# Finding the pressure that gives In2PN (P3m1) a target lattice parameter c

At which pressure does the lattice parameter c of In2PN (P3m1) come to 6.4224 Å, within 0.0030 Å? To answer this, PBE calculations are run in VASP at several settings. Runs are available only at the following settings: 0, 1, 2 and 3 GPa.

A first run is made at 0 GPa. It gives 6.4437 Å. Because pressure usually shortens the lattice parameters, and the value so far is too high, the workflow moves to 1 GPa. This run gives 6.4215 Å.

This result is within the tolerance, so the search ends here. From an interpolation between the calculated runs, the value of exactly 6.4224 Å corresponds to about 0.96 GPa.